The problem is to find which of 13 crystals of space group R3m has a minimum direct gap of 1.89 eV, within 0.10 eV. The minimum direct gap is calculated with PBEsol in VASP 6.6.1, for one candidate at a time. The table below lists the formation energy of the candidates, as obtained in earlier calculations.

| candidate | formation energy (eV/atom) |
|---|---|
| Sn3CO8 | -1.009 |
| KNO3 | -1.121 |
| AlHgAsSe | -0.343 |
| In5AsP4 | -0.197 |
| AlGa3Sb4 | -0.118 |
| ZnAl3GaCdO8 | -2.413 |
| Na2ZrAlBO6 | -2.556 |
| Hf2CoAuSn2 | -0.593 |
| CsLiTa2O6 | -2.581 |
| YAlAsP | -0.651 |
| MgAl3GaCdO8 | -2.594 |
| Si3CO8 | -2.274 |
| Li3NbTe3Se | -0.693 |

Since earlier results for crystals of space group R3m show that a higher formation energy mostly accompanies a smaller minimum direct gap, we let the formation energy guide the choice.

The search starts at ZnAl3GaCdO8, whose calculated minimum direct gap is 2.82 eV.

This is too high, so a crystal with a higher formation energy is taken next: KNO3, with a formation energy of -1.121 eV/atom. It gives 2.97 eV.

Contrary to the guide, the value for KNO3 departs from the target. The formation energy does not account for everything, and the search is continued. As the result is too high, we proceed to Hf2CoAuSn2, whose formation energy of -0.593 eV/atom is higher. The calculation gives 0.97 eV.

A linear estimate from the last two results places the target near a formation energy of -0.836 eV/atom. The closest remaining candidate is Li3NbTe3Se, with -0.693 eV/atom. It yields 1.90 eV.

For Li3NbTe3Se we obtain 1.90 eV, which satisfies the condition. This concludes the search after four runs.